## Finding the strain along [1-100] under uniaxial stress that gives NaAlO2 (R-3m) a chosen maximum zone-centre phonon frequency without LO shift

At which strain along [1-100] under uniaxial stress does the maximum zone-centre phonon frequency without LO shift of NaAlO2 (R-3m) reach 646.6 cm⁻¹ within 0.5 cm⁻¹? Determined by calculations with PBE in VASP 6.6.1. Runs are possible only at -1, -0.5, 0, +0.5 and +1 %.

The first run, at 0 %, gives 651.1 cm⁻¹. The result is too high, but a single run does not give the direction. At −1 %: 656.5 cm⁻¹. A straight line through the last two results points to about +0.83 %. The nearest setting, +1 %, gives 646.8 cm⁻¹. The search is complete after three runs, as this result lies within tolerance.